### Finding a wanted lattice parameter c among crystals of the WC type

Among 12 crystals of the WC type, I searched for one with a lattice parameter c of 3.0113 Å, within 0.0700 Å. The calculations used PBEsol in SIESTA, one candidate per run.

Each candidate's mean atomic mass is already available. I list them below.

<table>
<tr><th>candidate</th><th>mean atomic mass (u)</th></tr>
<tr><td>AgSn</td><td>113.3</td></tr>
<tr><td>TaAs</td><td>127.9</td></tr>
<tr><td>CrP</td><td>41.5</td></tr>
<tr><td>TaN</td><td>97.5</td></tr>
<tr><td>ZrHf</td><td>134.9</td></tr>
<tr><td>MoP</td><td>63.5</td></tr>
<tr><td>TaP</td><td>106.0</td></tr>
<tr><td>SiC</td><td>20.0</td></tr>
<tr><td>LuTe</td><td>151.3</td></tr>
<tr><td>GeTe</td><td>100.1</td></tr>
<tr><td>WSi</td><td>106.0</td></tr>
<tr><td>TiAl</td><td>37.4</td></tr>
</table>

Among crystals of the WC type, a higher mean atomic mass mostly goes with a larger lattice parameter c. That is what earlier results show. It guided my choice here. The search began with TaAs. That gives 3.4675 Å. Too high, so I picked TaP, whose mean atomic mass is lower at 106.0 u. Its result is 3.3171 Å. A straight line through the last two points suggests a mean atomic mass of about 61.5 u. So I took MoP, at 63.5 u, the closest remaining match. That gives 3.1826 Å. The value is too high. Next came CrP, with a lower mean atomic mass of 41.5 u. That gives 2.9842 Å. That settles it, after four runs in total.